### Matching a wanted band gap within crystals that contain germanium

This search looks for a crystal with a band gap of 0.82 eV, within 0.10 eV, among 14 crystals that contain germanium. Each candidate in turn gets a GFN1-xTB calculation in tblite 0.8.0. For each candidate, earlier calculations supply the mean nearest-neighbour distance, shown in the table that follows.

```
candidate    structure  mean nearest-neighbour distance (Å)
GeC3              Imm2                                1.635
GeC               R-3m                                1.796
Ge9Pb              R3m                                2.516
SiGe5             P3m1                                2.491
SiGe3C4          Pm-3m                                2.168
Ge3C             P-4m2                                2.230
SiGe2C             R3m                                2.164
Si5Ge3C4          P3m1                                2.014
Si9Ge3N16           P1                                1.772
SiGeC14           Imm2                                1.597
Si5Ge            I-4m2                                2.429
SiGe       zinc blende                                2.468
ZrSi4GeN8         C2/m                                1.853
SiGe3            P-3m1                                2.484
```

For crystals that contain germanium, earlier results indicate that the mean nearest-neighbour distance and the band gap mostly move in opposite directions. The search therefore picks candidates by their mean nearest-neighbour distance. The first candidate is SiGe2C, with a band gap of 0.00 eV. To bring the result up toward the target, we choose a smaller mean nearest-neighbour distance: Si5Ge3C4 with 2.014 Å, giving 0.00 eV. This is too low, so the next candidate has a smaller mean nearest-neighbour distance: GeC, at 1.796 Å. It gives 1.33 eV. From a straight line through the two latest points, the target lies at a mean nearest-neighbour distance of about 1.880 Å. Among the rest, ZrSi4GeN8 with 1.853 Å is closest. It returns 0.87 eV. That identifies the crystal in question, which ends the search after four runs.